We ask at which biaxial strain in the (0001) plane the density of LaAlO3 (R-3c) reaches 6.793 g/cm³, within 0.030 g/cm³, and answer this with PBEsol calculations in the unnamed code. It should be kept in mind that the calculations were restricted to -4.5, -3, -1.5 and 0 %.

The first run, at -1.5 %, gives 6.733 g/cm³.

The current value is too low, and the physics offers a clear guide here: stretching a crystal usually lowers its density. Following this, the search turns to -4.5 %, where the value is 7.049 g/cm³.

With the target between the values at -4.5 % and -1.5 %, a run at the intermediate setting -3 % follows. It yields 6.889 g/cm³.

The settings -3 % and -1.5 % are neighbours in the available range, and the target of 6.793 g/cm³ lies between their results, yet neither result falls within the tolerance. The closest is -1.5 %, with 6.733 g/cm³. A straight line between the two results would reach the target at about -2.1 %.